Picking one of the crystals of space group C2 that contain selenium to match a formation energy

Among 11 crystals of space group C2 that contain selenium, I searched for a formation energy of −0.280 eV/atom within 0.020 eV/atom, running PBEsol in the unnamed plane-wave code for one candidate at a time. Candidates with their known mean atomic mass:

| candidate | mean atomic mass (u) |
|---|---|
| Al2Ag2SeS3 | 55.61 |
| BeCu2GeTe2Se2 | 77.73 |
| Al2Au2SeS3 | 77.88 |
| In2Ag2TeSe3 | 101.24 |
| ZnCu2SiSe2S2 | 55.33 |
| Al2Cu2SeS3 | 44.53 |
| AlAgSiTe2Se2 | 82.30 |
| AlGaCu2Se2S2 | 55.73 |
| V2AlGaSe8 | 69.20 |
| Mg2Cd2Te3Se | 91.90 |
| GeSn3Se8 | 88.38 |

For crystals of space group C2 that contain selenium, previous results show a trend: higher mean atomic mass, mostly higher formation energy. The choice of candidates follows it. BeCu2GeTe2Se2 first: −0.224 eV/atom. The result is too high. AlGaCu2Se2S2, whose mean atomic mass is 55.73 u and so lower, gives −0.622 eV/atom. Since the value is too low, a higher mean atomic mass is needed. V2AlGaSe8, with 69.20 u, gives −0.454 eV/atom. Result after three runs: no hit. Based on the values so far and the search rule, the crystal being sought should have a mean atomic mass between 69.20 u and 77.73 u, but none of the untried candidates falls in that range. Closest was BeCu2GeTe2Se2 at −0.224 eV/atom.